# Controlling the mean nearest-neighbour distance of Si2Ge3Sn5 (Cm) with the biaxial strain in the (001) plane

Runs with GFN1-xTB in tblite were used to locate the biaxial strain in the (001) plane at which the mean nearest-neighbour distance of Si2Ge3Sn5 (Cm) equals 2.549 Å to within 0.001 Å. Runs are restricted to the following settings: -0.5, 0, +0.5 and +1 %.

At 0 %, the first calculation gives 2.552 Å. So far the value is too high. The next setting follows from the fact that stretching a crystal usually moves its atoms apart, which points to -0.5 %. Its result is 2.549 Å. That result is within the tolerance of the target, which ends the search.